At what strain along [11-20] under uniaxial stress does the volume per atom of Ga4In2SbAs5 (P3m1) reach 25.51 Å³, within 0.03 Å³? This is determined by calculations with PBEsol in GPAW. Runs can be carried out at the following settings only: -2, -1, 0, +1 and +2 %.

The initial run at 0 % gives a value of 25.62 Å³. As stretching a crystal usually gives it more volume, and the present result is too high, the setting −1 % lies on the appropriate side. Its run gives 25.49 Å³. The target is 25.51 Å³, and this result falls within the tolerance. The search ends after two runs. For exactly 25.51 Å³, interpolation between the runs gives a setting of about −0.85 %.